**A chosen density for InP (zinc blende), reached by varying the share of P replaced by Sb**

The aim is to find the share of P replaced by Sb at which InP (zinc blende) has a density of 5.06 g/cm³, to within 0.05 g/cm³. The runs use PBEsol in the unnamed plane-wave code. Keep in mind that runs are restricted to 0, 25, 50, 75 and 100 %.

At 0 %, the result is 4.77 g/cm³. Too low on the first run, at the edge of the range. Only one direction is left to search. With 50 %, the result is 5.33 g/cm³. The last two runs, joined by a straight line, point to about 26 %. So the next run is at 25 %, the nearest setting available, and it gives 5.08 g/cm³. Close enough to the target of 5.06 g/cm³. The search ends after three runs.